The task is to find which of 9 crystals of four elements has an effective hole mass of 0.629 mₑ, to within 0.020 mₑ. Calculations with PBEsol in VASP 6.6.1 give the effective hole mass of one candidate at a time. The following table reports the minimum direct gap of each candidate as known from earlier calculations.

| candidate | minimum direct gap (eV) |
|---|---|
| Sc2AlInN4 (R3m) | 1.5 |
| RbMgBO3 (P6_3/mmc) | 4.1 |
| CuAgBrCl (P3m1) | 0.3 |
| MgZn4CdS6 (C2) | 2.0 |
| MgZrAlIr (F-43m) | 1.4 |
| Al6GaInN8 (Pm) | 2.4 |
| HfSnPb3O7 (I4mm) | 2.0 |
| HfWH2O6 (R-3) | 2.6 |
| Al2GaBN4 (Cm) | 3.4 |

For crystals of four elements, earlier results link a larger minimum direct gap to a larger effective hole mass in most cases, and the search relies on this link. First in line is CuAgBrCl, with a calculated effective hole mass of 0.490 mₑ. Too low, so we pick a crystal with a larger minimum direct gap. The choice is MgZrAlIr, at 1.4 eV, which gives 0.617 mₑ. With this result, the search has found the crystal it looks for.